**Locating the strain along [111] under uniaxial stress at which LaAlO3 (cubic perovskite) attains a prescribed density**

We ask what strain along [111] under uniaxial stress brings the density of LaAlO3 (cubic perovskite) to 6.554 g/cm³, allowing a deviation of 0.010 g/cm³. The answer is sought through calculations with SevenNet-l3i5 in SevenNet. At our disposal are runs at the settings -4.5, -3, -1.5 and 0 % and at no others, and it is within this set that the answer has to be found.

The first run, at -4.5 %, gives 6.584 g/cm³. It is known that stretching a crystal usually lowers its density. With the current value too high, this fixes the side on which the search must continue, and the run with -3 % returned 6.528 g/cm³. The search therefore stops here. The target value 6.554 g/cm³ lies between the results for the adjacent settings -4.5 % and -3 %, but both miss it by more than the tolerance allows. The better of the two is -3 %, with 6.528 g/cm³, while a straight line through both results meets the target at approximately -3.7 %.